This search goes through 10 crystals of space group I-42d until one reaches an effective hole mass of 0.37 mₑ within 0.03 mₑ. Calculations use PBE in VASP 6.6.1, one candidate at a time.

Known values of minimum direct gap from earlier calculations are collected here for all candidates.

| candidate | minimum direct gap (eV) |
|---|---|
| AuBS2 | 1.52 |
| AlAgTe2 | 1.04 |
| LiInTe2 | 1.39 |
| MgGeP2 | 1.53 |
| CdSiAs2 | 0.38 |
| MgSnN2 | 0.98 |
| CdBi2S4 | 1.39 |
| Hf2SiN4 | 1.74 |
| LiAlTe2 | 2.45 |
| ZnSiSb2 | 0.31 |

The choice of candidate follows a trend seen in earlier results for crystals of space group I-42d: a larger minimum direct gap mostly comes with a larger effective hole mass. We start with LiAlTe2. Its effective hole mass comes out as 0.42 mₑ. The result is above the target. We move to a smaller minimum direct gap and try Hf2SiN4 (1.74 eV), which gives 0.96 mₑ. Contrary to the rule of thumb, Hf2SiN4 moved the result away from the target. The minimum direct gap alone does not decide. Since the value is too high, we choose CdSiAs2, whose minimum direct gap is smaller at 0.38 eV. The result is 0.08 mₑ. From a linear estimate, the target lies at a minimum direct gap of about 0.83 eV. Among the candidates left, MgSnN2 is closest with 0.98 eV, giving 0.34 mₑ. The search therefore ends here, with this crystal as the one sought.